We search 10 crystals of space group R3m for a Young's modulus of 103.37 GPa, within 6.00 GPa. One candidate is calculated at a time, with PET-MAD-S 1.6 in UPET 0.3.1.

The table lists the volume per atom of each candidate from earlier calculations.

| candidate | volume per atom (Å³) |
|---|---|
| AlGa2In2As5 | 25.1 |
| Ga3Pt2Sn | 18.7 |
| Mg2AsBr | 28.7 |
| In4Sb2PN | 27.1 |
| VWCS | 12.5 |
| CoCuSeO | 13.9 |
| GePb5C4 | 21.2 |
| MgPbTeSe | 27.8 |
| Hg2PBr | 29.8 |
| Si2PbN4 | 10.9 |

The choice follows a trend seen in earlier results for crystals of space group R3m. When the volume per atom is larger, the Young's modulus is mostly lower.

The first candidate is Hg2PBr. Its Young's modulus comes out as 30.47 GPa. This falls short. The next candidate, GePb5C4, has a smaller volume per atom of 21.2 Å³. Its result is 79.45 GPa. The last two results give a linear estimate: a volume per atom of about 17.0 Å³. Of the candidates left, Ga3Pt2Sn is closest, at 18.7 Å³. It gives 48.07 GPa. Against the rule of thumb, Ga3Pt2Sn moved away from the target. Other factors than volume per atom matter too. We go on. Since that is too low, CoCuSeO is run next for its smaller volume per atom (13.9 Å³). It gives 102.59 GPa. The search is complete. This is the crystal it was looking for.